To find which of 9 crystals of space group R3m reaches a minimum direct gap of 0.64 eV (within 0.05 eV), candidates were run one by one with r2SCAN+rVV10 in VASP. All geometries come from an earlier relaxation with r2SCAN+D3(BJ).

Each candidate's mean atomic mass is available beforehand, as listed here.

| candidate | mean atomic mass (u) |
|---|---|
| ZnHgSe2 | 106.0 |
| WSeS | 98.3 |
| BiAsTeSe2 | 113.9 |
| GaTe | 98.7 |
| GaS | 50.9 |
| SnSeS | 76.6 |
| ScBiSb2Te6 | 126.3 |
| GaSe | 74.3 |
| ZrSeS | 67.4 |

Among crystals of space group R3m, a higher mean atomic mass has mostly gone with a smaller minimum direct gap in earlier results, and the search uses this as a guide. The first candidate is GaS, and its minimum direct gap comes out as 2.21 eV. With the result too high, the search moves to BiAsTeSe2, whose mean atomic mass is 113.9 u, a higher value. It yields 0.66 eV. That matches the target of 0.64 eV, and the search ends after two runs.